**Finding the biaxial strain in the (001) plane that gives LiGeBO4 (I-4) a chosen maximum zone-centre phonon frequency without LO shift**

The aim here is to find the biaxial strain in the (001) plane at which the maximum zone-centre phonon frequency without LO shift of LiGeBO4 (I-4) reaches 922 cm⁻¹, to within 1 cm⁻¹. This was done with calculations using PBEsol in the unnamed plane-wave code. Because the available runs cover just -2.4, -1.2, 0, +1.2 and +2.4 %, the question can only be answered to the resolution of these settings.

At +1.2 %, the first calculation gives 918 cm⁻¹.
This is too low, and one run does not show which way to go, so a second run was made at +2.4 %. It gives 914 cm⁻¹.
A linear estimate from the last two runs puts the target at roughly 0.0 %, so the next run was at 0 %, the closest setting available. It gives 922 cm⁻¹.
As this falls within the tolerance, no further runs were needed.